### Searching films that contain iron for a chosen net spin moment per atom

Here the question is which of 12 films that contain iron reaches a net spin moment per atom of 2.1 μB, within 0.1 μB. The candidates are calculated with PBEsol in SIESTA 5.4.2, one at a time. The table below lists the density of states near the Fermi level of each candidate, taken from earlier calculations.

| candidate | crystal structure | film | DOS within 0.2 eV of the Fermi level (states/eV per atom) |
|---|---|---|---|
| Fe3CoNi3(100) | Imm2 | 6.2 Å | 1.16 |
| MnFe2Ni3(110) | Pmmm | 4.0 Å | 0.84 |
| FePd(10-10) | R-3m | 4.6 Å | 0.76 |
| FeNiPt(11-20) | P3m1 | 5.3 Å | 1.09 |
| RbFe2As2(101) | I4/mmm | 7.2 Å | 0.81 |
| LaFeGe3(100) | I4mm | 4.3 Å | 0.75 |
| FePdSi4(11-20) | R-3m | 3.8 Å | 0.52 |
| FeCoNi3(100) | – | 7 Å, Co at the surface | 1.38 |
| Fe3Ni(111) | Cu3Au type | 6.0 Å | 1.13 |
| Fe2Si(11-20) | P-3m1 | 3.9 Å | 0.85 |
| Fe2Co(100) | Fmmm | 5.6 Å | 1.11 |
| FeCoPd(110) | I4mm | 9.7 Å | 1.05 |

The choice is guided by earlier results for films that contain iron. In these, a higher density of states near the Fermi level mostly comes with a larger net spin moment per atom.

1. First we calculate FePd(10-10) and obtain 1.7 μB.
2. That is too low, so the next candidate should have a higher density of states near the Fermi level: Fe2Si(11-20), at 0.85 states/eV per atom. It gives 1.3 μB.
3. Here the result for Fe2Si(11-20) went the wrong way, against what the rule of thumb suggests. The density of states near the Fermi level is therefore not all that counts. We continue with the search. As the value falls short of the target, a crystal with a higher density of states near the Fermi level is chosen next. This is Fe3Ni(111), at 1.13 states/eV per atom, and the result is 2.2 μB.

This matches the target within the tolerance, so this crystal is the one we were looking for.